Target: volume per atom of Pt6Si2Ge (Fmmm) equal to 15.49 Å³, tolerance 0.02 Å³. Variable: biaxial strain in the (001) plane. Method: PET-OMAD-S. Program: UPET. Runs are available only at the following settings: -0.8, 0, +0.8 and +1.6 %.

Starting at 0 %, the result is 15.64 Å³.

As stretching a crystal usually gives it more volume, a value that is too high indicates on which side to continue. The next run uses -0.8 % and yields 15.50 Å³. The tolerance is met. No further runs are made.